The question here was which of the 9 films that contain gadolinium reaches an electron affinity of 1.959 eV to within 0.100 eV. I used PBEsol in VASP and calculated the candidates one after the other.

From earlier calculations, I already knew the mean nearest-neighbour distance of each candidate. These values are listed here:

```json
[
  {"candidate": "Gd2SeO2(11-20)", "crystal structure": "P-3m1", "film": "3.9 Å", "mean nearest-neighbour distance (Å)": 2.28},
  {"candidate": "Gd2SO2(0001)", "crystal structure": "–", "film": "12 Å, S at the surface", "mean nearest-neighbour distance (Å)": 2.44},
  {"candidate": "KGdO2(11-20)", "crystal structure": "R-3m", "film": "5.2 Å", "mean nearest-neighbour distance (Å)": 2.35},
  {"candidate": "Gd2O3(0001)", "crystal structure": "P-3m1", "film": "17.5 Å", "mean nearest-neighbour distance (Å)": 2.30},
  {"candidate": "RbGdS2(11-20)", "crystal structure": "R-3m", "film": "8.1 Å", "mean nearest-neighbour distance (Å)": 2.79},
  {"candidate": "LaGdO3(11-20)", "crystal structure": "P3m1", "film": "3.8 Å", "mean nearest-neighbour distance (Å)": 2.17},
  {"candidate": "GdCl3(0001)", "crystal structure": "P6_3/m", "film": "4.0 Å", "mean nearest-neighbour distance (Å)": 2.69},
  {"candidate": "RbGdSe2(11-20)", "crystal structure": "R-3m", "film": "6.3 Å", "mean nearest-neighbour distance (Å)": 2.93},
  {"candidate": "NaGdSeS(11-20)", "crystal structure": "R3m", "film": "6.1 Å", "mean nearest-neighbour distance (Å)": 2.73}
]
```

Among films that contain gadolinium, a larger mean nearest-neighbour distance mostly goes with a larger electron affinity, according to earlier results. This helped me decide which candidate to try.

The first candidate I calculated was Gd2O3(0001), and its electron affinity came out as 2.852 eV. This was too high, so I chose a crystal with a smaller mean nearest-neighbour distance next: LaGdO3(11-20), whose mean nearest-neighbour distance is 2.17 Å. It gave 1.585 eV. Using the last two results for a linear estimate, I expected the target at a mean nearest-neighbour distance of about 2.21 Å. Among the remaining crystals, Gd2SeO2(11-20) with 2.28 Å was the nearest, and its result was 2.771 eV. In the end, the search gave no crystal in the range I needed. My results and the search rule placed the wanted mean nearest-neighbour distance between 2.17 Å and 2.28 Å, and none of the candidates still open to me has a value there. The nearest result I obtained belongs to LaGdO3(11-20), with 1.585 eV.